To find which of 11 crystals that contain zinc reaches a band gap of 0.810 eV within 0.100 eV, the candidates are calculated one by one with r2SCAN in VASP 6.6.1. All calculations start from structures relaxed earlier with LDA. Listed below is the mean atomic mass of each candidate, which is already known.

| candidate | structure | mean atomic mass (u) |
|---|---|---|
| La2ZnGaAg4 | R-3m | 105.55 |
| Zn2Cd2TeSe3 | R3m | 90.01 |
| Zn4CdTe3Se2 | Cm | 91.47 |
| Mg3ZnSe4 | P4/mmm | 56.77 |
| MgZnO2 | C2/m | 30.42 |
| ZnCuO2 | P-4m2 | 40.23 |
| ZnHg3Se4 | P-43m | 122.88 |
| MgHf2ZnO6 | R3 | 54.27 |
| MgZn2CdO4 | Pm | 41.43 |
| Zn2SnTeSe2 | I4/mmm | 89.17 |
| ZnGeP2 | I-42d | 49.99 |

The choice of the next candidate draws on earlier results for crystals that contain zinc: there, a higher mean atomic mass mostly accompanies a smaller band gap.

The first candidate is ZnGeP2, with a band gap of 1.354 eV.

Too high a result points to a higher mean atomic mass, and Mg3ZnSe4, at 56.77 u, is calculated next, yielding 0.830 eV.

With this result inside the tolerance, the search among crystals ends after two runs.